### GaAlN2 (Cm): finding the share of Ga replaced by In that gives a chosen mean nearest-neighbour distance

At what share of Ga replaced by In does the mean nearest-neighbour distance of GaAlN2 (Cm) reach 1.916 Å, within 0.002 Å? Calculations with MACE-MPA-0 in MACE 0.3.16 answer this question. The settings open to calculation are 0, 33.3, 66.7 and 100 %.

Starting at 100 %, we obtain 1.966 Å. The opening run sat at one end of the range of settings. Its value is too high. This leaves only the settings on one side. The search continues with 33.3 %, which yields 1.929 Å.

The last two runs define a straight line. It meets the target at roughly 10 %, so the next run is at 0 %. The value is 1.917 Å. The tolerance is satisfied. The search therefore ends.